At which share of Se replaced by Te does the mean nearest-neighbour distance of Ge4Se3S (Pm) come to 2.5848 Å, within 0.0060 Å? I used rVV10 calculations in VASP to find out. Only the settings 0, 33.3, 66.7 and 100 % are open to calculation here.

At 100 %, the first run gives 2.7435 Å. At the extreme setting used first, the result was too high. I therefore turned to the remaining side and ran 66.7 %, which gives 2.6136 Å. Not yet far enough, though in the right direction. At 33.3 % the result is 2.5888 Å. I accepted this value, since it lies within the tolerance, and made no further runs.